# Screening crystals that contain copper by c-axis thermal expansion coefficient at 300 K

Among 14 crystals that contain copper, I looked for one with a c-axis thermal expansion coefficient at 300 K of 13.0 ×10⁻⁶/K to within 0.5 ×10⁻⁶/K, running PBEsol in VASP 6.6.1 on one candidate after the other.

The table lists the formation energy for each candidate, as obtained in earlier calculations.

| candidate | structure | formation energy (eV/atom) |
|---|---|---|
| CuPtSb2 | P-3m1 | −0.27 |
| GaCuO2 | R-3m | −1.41 |
| CuSn | NiAs type | −0.07 |
| AlCu | WC type | −0.13 |
| TiAlCu | I4mm | −0.30 |
| ScCu2 | I4/mmm | −0.25 |
| CuPt | R-3m | −0.16 |
| Al3Cu | I4/mmm | −0.04 |
| Al2Cu | I4/mcm | −0.18 |
| LuCuS2 | P3m1 | −1.39 |
| BaCu2Se2 | I4/mmm | −0.90 |
| AlCuAg | P3m1 | −0.03 |
| Al2CuAg | P-6m2 | −0.08 |
| CuPdSb2 | P-3m1 | −0.25 |

Earlier results for crystals that contain copper show that those with a higher formation energy mostly have a larger c-axis thermal expansion coefficient at 300 K. That guides the choice of the next candidate.

The first candidate is Al2Cu, with a c-axis thermal expansion coefficient at 300 K of 20.1 ×10⁻⁶/K. The last result lies above the target. Going to a lower formation energy, the choice is BaCu2Se2 with −0.90 eV/atom, giving 13.2 ×10⁻⁶/K. The value is acceptably close to 13.0 ×10⁻⁶/K, which makes this crystal the answer.